It is to be found which of 9 crystals that contain tin reaches a band gap of 1.429 eV to within 0.100 eV. For this, r2SCAN calculations in the unnamed code are run on one candidate at a time. The volume per atom of each candidate, as known from earlier calculations, is listed in the following table.

```
candidate    structure  volume per atom (Å³)
MgGeSnO5          Amm2                 11.80
Zr3Sn3P5N3         P-6                 23.87
Ge7Sn               Cm                 24.30
Ag3Sn       Cu3Au type                 18.86
Ti2SnPbO6       P4/mmm                 12.10
Mg4SiSn3N8         R3m                 13.19
SrZrSnPbO6       F-43m                 13.87
Sn4S5             I4/m                 24.48
GeSn         NiAs type                 24.11
```

The selection is guided by a trend seen in earlier results for crystals that contain tin: where the volume per atom is larger, the band gap is mostly smaller.

A first calculation was made for Ag3Sn, giving 0.000 eV.

Since the result was too low, Mg4SiSn3N8 was chosen next for its smaller volume per atom of 13.19 Å³. A value of 0.321 eV was obtained.

To bring the result up, a candidate with a smaller volume per atom is needed. The next calculation is for MgGeSnO5, with a volume per atom of 11.80 Å³, and gives 2.632 eV.

A straight line through the last two results puts the target at a volume per atom of about 12.52 Å³. Of the remaining candidates, Ti2SnPbO6 comes nearest (12.10 Å³), and it gave 1.492 eV.

The result matches the target, 1.429 eV, and this crystal is accepted. The search is completed after four runs.